Finding the biaxial strain in the (001) plane that gives Na3VO4 (I-42m) a target minimum direct gap

For Na3VO4 (I-42m) we ask which biaxial strain in the (001) plane gives a minimum direct gap of 4.06 eV within 0.01 eV. The answer comes from a series of PBEsol calculations carried out in the unnamed plane-wave code. Only 0, +0.8, +1.6 and +2.4 % can be chosen as settings for a run.

At 0 %, the starting point, the result is 4.09 eV. The first run used a setting at one end of the range, and its value came out too high. That leaves only settings on one side, so the next run uses +1.6 %, which gives 4.00 eV.

Drawing a straight line through the last two points, we expect the target at about +0.53 %. At +0.8 %, the nearest setting we can use, the result is 4.05 eV. This matches the target of 4.06 eV within the tolerance, so the search stops after three runs.